Finding a given minimum direct gap among crystals that contain silicon

The task is to find, among 13 crystals that contain silicon, one with a minimum direct gap of 5.01 eV, within 0.20 eV. Candidates are calculated one by one with PBEsol in Quantum ESPRESSO 7.5.

We start from earlier calculations of the mean nearest-neighbour distance. The table gives it for every candidate.

```
candidate          structure  mean nearest-neighbour distance (Å)
SiO2                    P2_1                                 1.62
Si5Ge3                  P3m1                                 2.38
Zr2SiN4                   Pm                                 1.89
ZnSiO3                  Ibam                                 1.69
SiO2                fluorite                                 1.97
ZnCu2SiTe4             I-42m                                 2.55
Y2SiGeO7                C2/m                                 1.79
CaSiO3      cubic perovskite                                 1.93
BaSi6N8                 Imm2                                 1.79
MgSiAs2                I-42d                                 2.43
SrHfSi3O9              P-6c2                                 1.73
SiSnPb2P4                I-4                                 2.44
LiSiNO                Pca2_1                                 1.72
```

The choice is guided by earlier results. For crystals that contain silicon, a larger mean nearest-neighbour distance mostly means a smaller minimum direct gap.

The first candidate is LiSiNO. Its minimum direct gap comes out at 5.51 eV. Since the result is too high, the next choice is Y2SiGeO7, with a larger mean nearest-neighbour distance of 1.79 Å. The calculation gives 4.45 eV. A linear estimate from the last two results points to a mean nearest-neighbour distance of about 1.75 Å. The closest candidate left is SrHfSi3O9, with 1.73 Å. Its result is 4.98 eV. Its result lies within the tolerance of the target value, 5.01 eV. This crystal is the one sought.